Among 13 crystals of space group R3m, the one with an estimated Vickers hardness of 2.84 GPa, within 0.10 GPa, was sought. The estimated Vickers hardness was calculated for one candidate at a time with SevenNet-l3i5 in SevenNet 0.13.0.

For each candidate, the bulk modulus is known from previous calculations and is shown in the table below.

| candidate | bulk modulus (GPa) |
|---|---|
| Ga5SbAs3P | 60 |
| AlIn4Sb5 | 38 |
| GaIn3Sb2P2 | 42 |
| AlGa4AsP4 | 71 |
| B5As4P | 130 |
| Ga2In3AsP4 | 60 |
| AlGa2In2As5 | 55 |
| Ga6InSb5P2 | 43 |
| Al4Sb2AsP | 57 |
| Ga2In3Sb3As2 | 40 |
| Ga7Sb2As5 | 54 |
| AlGaIn2Sb4 | 35 |
| Al2SbAs | 56 |

The selection was guided by earlier results for crystals of space group R3m, in which a higher bulk modulus is mostly accompanied by a higher estimated Vickers hardness.

The first candidate is AlGaIn2Sb4, whose estimated Vickers hardness was calculated as 2.20 GPa.

Too low a result led to the choice of a crystal with a higher bulk modulus, namely Ga6InSb5P2 (43 GPa), which yielded 2.97 GPa.

Drawing a straight line through the last two results gives a bulk modulus of about 42 GPa. Calculation of GaIn3Sb2P2, the nearest remaining candidate at 42 GPa, yielded 2.79 GPa.

The search was accordingly concluded, this crystal being the one that was looked for.